Of 10 crystals that contain oxygen, one is sought whose transverse speed of sound is 4.2 km/s, within 0.1 km/s. Runs use PET-OMAD-S in UPET, one candidate after another.

Each candidate has a known volume per atom from earlier calculations. They are as follows.

```
candidate            volume per atom (Å³)
NbWO5 (Amm2)                         13.5
WSnO5 (Pmc2_1)                       15.8
CrRe2MoO12 (I4/mmm)                  12.9
TaSbO5 (Pm)                          13.8
WMoO5 (Amm2)                         13.1
ReMoO6 (P6/mmm)                      14.7
Rb3VO8 (I-42m)                       15.7
HfSiO4 (I4_1/amd)                    10.7
LiAlO2 (R-3m)                         8.0
KYO2 (R-3m)                          15.7
```

For crystals that contain oxygen, earlier results link a larger volume per atom with a lower transverse speed of sound in most cases. That trend steers the choice of candidate.

The search starts with Rb3VO8, whose transverse speed of sound comes out at 2.0 km/s.

The result falls short. Choosing a smaller volume per atom leads to HfSiO4 (10.7 Å³), which gives 3.9 km/s.

That is too low, so next comes a crystal with a smaller volume per atom: LiAlO2, at 8.0 Å³. It gives 5.3 km/s.

The search ended without a match. The results so far and the rule guiding the search put the volume per atom of the wanted crystal between 8.0 Å³ and 10.7 Å³. No untried candidate falls in that range. The closest result was that of HfSiO4, at 3.9 km/s.